At which share of W replaced by Mo does the volume per atom of VW3S8 (Pmm2) come to 17.610 Å³, within 0.004 Å³? This is answered by r2SCAN+D3(BJ) calculations carried out in VASP 6.6.1. Calculations can be carried out only at 0, 33.3, 66.7 and 100 %.

The calculation at 66.7 % yields 17.634 Å³. The value is too high. To find which way to go, a run at 100 % is made, giving 17.610 Å³. Since the target is reached within the tolerance, the search is complete.